I searched for the pressure that gives Sc (hcp) a volume per atom of 21.598 Å³, accepting a deviation of 0.100 Å³. All runs used PBEsol with VASP. It should be said that the calculations are restricted to 0, 1.5, 3 and 6 GPa.

At 0 GPa, the calculation gives 23.636 Å³. At this point the result is too high. It is known that pressure lowers the volume per atom, so the search moves to 3 GPa. This gives 22.520 Å³.

Linearly, the target would be reached at about 5.5 GPa. The nearest setting available is 6 GPa, and it yields 21.595 Å³. This agrees with 21.598 Å³ within the tolerance, so no further runs are needed.